# The band gap of crystals of four elements: finding a match to a target

The task: find which of 10 crystals of four elements reaches a band gap of 2.95 eV, within 0.10 eV, calculating one candidate at a time with RPBE in GPAW 26.7.0. Relaxation of the structures was done separately, with PBEsol. Known values of mean atomic mass for the candidates:

| candidate | mean atomic mass (u) |
|---|---|
| Ba2SnPbSe6 (P4/mmm) | 107.4 |
| ZnCdSi2S6 (R3) | 42.6 |
| Ba2TaAlO6 (P4/mmm) | 57.9 |
| ScAlBi2O6 (P-6m2) | 58.6 |
| Al3In5As4P4 (Cm) | 67.4 |
| AlInAsN3 (P2_1) | 43.1 |
| Mg4SiGeO8 (P3m1) | 23.3 |
| LiInAsCl (R3m) | 58.0 |
| MgZnW2O8 (P2) | 48.8 |
| Sc2TiSiO7 (Cm) | 25.3 |

For crystals of four elements, earlier results link a higher mean atomic mass to lower values of band gap in most cases, which guides the choice of candidate. For Al3In5As4P4, the first candidate, the band gap is 0.83 eV. That is too low, so a crystal with a lower mean atomic mass comes next: Sc2TiSiO7, with 25.3 u. It gives 4.18 eV. The last two results, joined by a straight line, suggest a mean atomic mass of about 40.8 u. Among the rest, ZnCdSi2S6 (42.6 u) is nearest. It gives 1.61 eV. The results so far and the rule that guided the search place the wanted mean atomic mass between 25.3 u and 42.6 u, but no untried candidate falls in that range. The closest result, after three runs, was that of Sc2TiSiO7, at 4.18 eV.